At which thickness of a film with (11-20) faces does the electron affinity of MgZnO2 (P3m1) reach 3.711 eV, within 0.010 eV? PBEsol calculations in VASP answer this. Calculations are available only at 4.9, 6.5, 8.2 and 9.8 Å.

The first run, at 8.2 Å, gives 3.649 eV. This is too low, and one run does not show which way to go, so a second run is made at 4.9 Å. It gives 3.485 eV.

Wrong direction: the next run is at 9.8 Å, on the other side, giving 3.706 eV. This value is close enough to 3.711 eV, so no further runs are needed. Total: three runs.

Below is a list of all runs, in the order in which they were made.

<table>
<tr><th>thickness (Å)</th><th>electron affinity (eV)</th></tr>
<tr><td>8.2</td><td>3.649</td></tr>
<tr><td>4.9</td><td>3.485</td></tr>
<tr><td>9.8</td><td>3.706</td></tr>
</table>